### Finding the pressure at which NiPt3Si3Ge (Pm) reaches the wanted mean nearest-neighbour distance

We look for the pressure at which NiPt3Si3Ge (Pm) has a mean nearest-neighbour distance of 2.379 Å, within 0.004 Å. All runs use SevenNet-l3i5 in SevenNet. Only the settings 0, 4, 8 and 16 GPa are available for runs.

At 0 GPa, the first run gives 2.406 Å. The value so far is too high. Since pressure usually brings the atoms closer together, the next run used 8 GPa, which gave 2.387 Å. Still short of the target after a step in the right direction. The next run, at 16 GPa, gives 2.365 Å. Neither 8 GPa nor 16 GPa, adjacent among the available settings, comes within tolerance of the target, although 2.379 Å lies between their results. The nearer one is 8 GPa (2.387 Å). Interpolating linearly, the target would be reached at about 10.9 GPa.

Each run from this report appears below in the sequence in which it was made.

```
pressure (GPa)	mean nearest-neighbour distance (Å)
0	2.406
8	2.387
16	2.365
```